**Films with (010) faces and their minimum direct gaps: finding the one we needed**

The question was which of 10 films with (010) faces had a minimum direct gap of 2.097 eV, within 0.100 eV. We calculated the minimum direct gap one candidate at a time, with r2SCAN in the unnamed code. From earlier calculations we already had the mean nearest-neighbour distance of each candidate, listed below.

| candidate | crystal structure | film | mean nearest-neighbour distance (Å) |
|---|---|---|---|
| Sc2TiSiO7(010) | Cm | 4.3 Å | 1.77 |
| Mg2ZnHgO4(010) | Amm2 | 12.0 Å | 1.97 |
| Ba2ZnAsN(010) | P2_1/m | 6.2 Å | 2.24 |
| ZnCd2Hg2S5(010) | Cm | 6.1 Å | 2.41 |
| ThTi2O6(010) | C2/m | 3.8 Å | 1.86 |
| TlAgTe(010) | Pnma | 7.3 Å | 2.91 |
| YGaIn2N4(010) | Cm | 5.4 Å | 2.01 |
| AlGaInP3(010) | Imm2 | 4.0 Å | 2.32 |
| Li2PdO2(010) | Immm | 3.8 Å | 1.92 |
| TiZnO3(010) | Pna2_1 | 5.1 Å | 1.85 |

For films with (010) faces, earlier results suggested that when the mean nearest-neighbour distance was larger, the minimum direct gap was mostly smaller. That steered the choice. First up was ThTi2O6(010). Its minimum direct gap was 3.809 eV. It was too high, so we went for a crystal with a larger mean nearest-neighbour distance. That was AlGaInP3(010), at 2.32 Å, and it came out at 2.058 eV. That matched the target of 2.097 eV, and the search ended after two runs.